Finding the strain along [100] under uniaxial stress that gives Fe2Co6NiSi3 (I4/mmm) a chosen uniaxial stress

We seek the strain along [100] under uniaxial stress at which Fe2Co6NiSi3 (I4/mmm) has a uniaxial stress of −3.4 GPa, to within 0.4 GPa, and determine it with PBEsol calculations in VASP. Only a discrete set of settings can be examined here, namely -2, -1, +1 and +2 %.

We begin at +2 % and obtain 4.6 GPa. The value so far is too high. Since more stretching needs more tensile stress, the next setting lies on the side that corrects this, and it is −1 %. It gives −1.9 GPa. The last two runs, joined by a straight line, point to roughly −1.7 %. At −2 %, the nearest available setting, the result is −3.6 GPa. The target of −3.4 GPa is thus met within the tolerance, and the search ends.